The aim is to find, among 8 crystals of space group R-3m that contain platinum, a crystal with a formation energy of -0.44 eV/atom, to within 0.05 eV/atom. Each candidate is calculated in turn with SevenNet-0 in SevenNet.

The mean atomic mass is already known for each candidate, as listed below.

| candidate | mean atomic mass (u) |
|---|---|
| Ca2Pt3O8 | 61 |
| PtGeF6 | 48 |
| Sr2Pt3O8 | 68 |
| Fe2Co3Pt3 | 109 |
| PtPbF6 | 65 |
| Ba2Pt3O8 | 76 |
| Al4AgPtRu2 | 77 |
| NiPt | 127 |

For crystals of space group R-3m that contain platinum, earlier results show mean atomic mass and formation energy mostly rising together: a higher mean atomic mass usually means a higher formation energy. I pick candidates accordingly.

The search begins with Fe2Co3Pt3, with a formation energy of -0.10 eV/atom. That is too high, so I turn to a crystal with a lower mean atomic mass: Ba2Pt3O8, at 76 u. It gives -1.25 eV/atom. Too low. I pick Al4AgPtRu2, with a higher mean atomic mass of 77 u, and get -0.62 eV/atom. After three runs, I find no untried candidate with a mean atomic mass between 77 u and 109 u, which is the range where the results so far and the search rule place the wanted crystal. The closest result was that of Al4AgPtRu2, at -0.62 eV/atom.